This search looks for the biaxial strain in the (0001) plane at which the in-plane stress of Al3Cu2 (P-3m1) equals −4.83 GPa, to within 0.50 GPa. All runs are done with rVV10 in VASP 6.6.1. Runs can only be done at -2, -1, +1 and +2 %.

The first setting is −1 %, and it gives −2.42 GPa. So far the result is too high. It is known that more stretching needs more tensile stress. This points to −2 % as the next setting, which gives −5.04 GPa. That lies within the tolerance around the target of −4.83 GPa. The search stops here. An interpolation between the runs puts exactly −4.83 GPa at about −1.92 %.